# Finding the pressure that gives CaAl2SnO6 (R32) the desired mean nearest-neighbour distance

Calculations with r2SCAN in VASP 6.6.1 were used to determine at which pressure the mean nearest-neighbour distance of CaAl2SnO6 (R32) comes to 1.9348 Å, within 0.0020 Å. Runs are available at 0, 5, 10 and 15 GPa and at no other settings, which means the setting in question can only be one of these.

The first run, at 15 GPa, gives 1.8959 Å.

It is known that pressure usually brings the atoms closer together. With the current value too low, this pointed the search toward 5 GPa, and the run there gave 1.9209 Å.

From a straight line through the last two runs, the target should be reached at about -0.6 GPa. The next run is therefore made at 0 GPa, the nearest setting available, and gives 1.9356 Å.

This lies within the tolerance, so the search ends here after three runs.